In2Te3 (Imm2): which share of Te replaced by S gives a volume per atom of 38.08 Å³, to within 0.50 Å³? Calculations with PBE in ABINIT should answer this. The available settings are 0, 33.3, 66.7 and 100 %. No runs are possible between or beyond them.

Began at 33.3 % and got 34.65 Å³. That is below the target. With only one point the direction is unclear, so a second run at 0 %, giving 38.11 Å³.

Inside the tolerance, so search finished. Total: two runs. Interpolated between runs: 38.08 Å³ exactly at roughly 0.3 %.